# Finding the share of Se replaced by S that sets the lattice parameter a of GeSnSe4 (single layer)

At what share of Se replaced by S does the lattice parameter a of GeSnSe4 (single layer) reach 3.748 Å, to within 0.009 Å? We answer this with calculations using PET-OMat-S in UPET. The calculations can be carried out only at the following settings: 0, 37.5, 50, 87.5 and 100 %.

At 37.5 % the calculation gives 3.687 Å. The result falls short of the target, and one run gives no sense of direction, so the next trial is at 50 %. It returns 3.665 Å. A linear estimate from the last two runs puts the target at roughly 3 %. The nearest setting we can use is 0 %, and there the result is 3.754 Å. This is within the tolerance, so the search stops here.